In this example we search 13 crystals of three elements for an elastic constant C11 of 129.92 GPa, allowing 7.00 GPa, and we calculate the elastic constant C11 of one candidate at a time with PET-OMat-S+D3(BJ) in UPET 0.3.1. From earlier calculations we already know the mean nearest-neighbour distance of each candidate, as listed in the following table.

<table>
<tr><th>candidate</th><th>structure</th><th>mean nearest-neighbour distance (Å)</th></tr>
<tr><td>Cd6SeS5</td><td>P-62m</td><td>2.7084</td></tr>
<tr><td>Cd6Te5Se</td><td>P31m</td><td>2.7527</td></tr>
<tr><td>Hg5TeSe4</td><td>I-4m2</td><td>2.6977</td></tr>
<tr><td>Al6GaAs7</td><td>I-4m2</td><td>2.4546</td></tr>
<tr><td>ZrHfS4</td><td>P-3m1</td><td>2.5473</td></tr>
<tr><td>Zn3CdCl8</td><td>R-3m</td><td>2.4942</td></tr>
<tr><td>ZnPbI4</td><td>P3m1</td><td>3.0443</td></tr>
<tr><td>Ti3Si3N8</td><td>P-6</td><td>1.7890</td></tr>
<tr><td>Al3Ga5Se8</td><td>P3m1</td><td>2.4676</td></tr>
<tr><td>MgSnN2</td><td>R-3m</td><td>2.2270</td></tr>
<tr><td>Ga2SbAs</td><td>P3m1</td><td>2.5292</td></tr>
<tr><td>Mg3Te2Se</td><td>P3m1</td><td>2.6673</td></tr>
<tr><td>YScN2</td><td>P-4m2</td><td>2.1579</td></tr>
</table>

For crystals of three elements, earlier results suggest that the mean nearest-neighbour distance and the elastic constant C11 tend to move in opposite directions: a larger mean nearest-neighbour distance mostly comes with a lower elastic constant C11. This helps us choose among the candidates.

The first candidate is YScN2, and the calculation gives an elastic constant C11 of 192.99 GPa. As the last result is too high, we pick Al3Ga5Se8, whose mean nearest-neighbour distance of 2.4676 Å is larger, and find 91.67 GPa. A linear estimate from the last two results places the target near a mean nearest-neighbour distance of 2.3507 Å. Among those left, Al6GaAs7 comes closest with 2.4546 Å, and the calculation gives 133.53 GPa. Since this is within the tolerance of the target, this crystal is the one we were looking for.